Which of 15 crystals of three elements has a maximum zone-centre phonon frequency without LO shift of 241 cm⁻¹, within 10 cm⁻¹? The maximum zone-centre phonon frequency without LO shift is calculated with MACE-MPA-0 in MACE, one candidate at a time. Candidates and their mean nearest-neighbour distance, known from earlier calculations:

```
candidate  structure  mean nearest-neighbour distance (Å)
Pd4Si3Ge          R3                                2.549
Mn3AlPt4       Im-3m                                2.687
Sc4C3N         Pm-3m                                2.327
Li2SnN2        P-3m1                                2.124
ReWO6           Pmma                                1.904
Al5CoNi4        P4/m                                2.483
FeRh2O4       spinel                                2.039
FeCoNi2         P4mm                                2.478
HfTi5N6        P-31m                                2.165
FeNi2Pt         Imma                                2.601
Ga3In2P5         R3m                                2.437
Ca4Mg7Zn        Amm2                                3.182
LiBiO3           R-3                                2.126
AlIr2Si2       P-3m1                                2.416
Al3InSe6          Cm                                2.460
```

Guide for crystals of three elements, from earlier results: a larger mean nearest-neighbour distance mostly comes with a lower maximum zone-centre phonon frequency without LO shift. The first candidate is Ga3In2P5. Its maximum zone-centre phonon frequency without LO shift comes out at 355 cm⁻¹. Above the target. A larger mean nearest-neighbour distance is tried with FeNi2Pt (2.601 Å), which gives 269 cm⁻¹. A linear estimate gives a mean nearest-neighbour distance of about 2.654 Å. The closest remaining candidate is Mn3AlPt4, at 2.687 Å, with 244 cm⁻¹. With this result the search is complete: this crystal meets 241 cm⁻¹.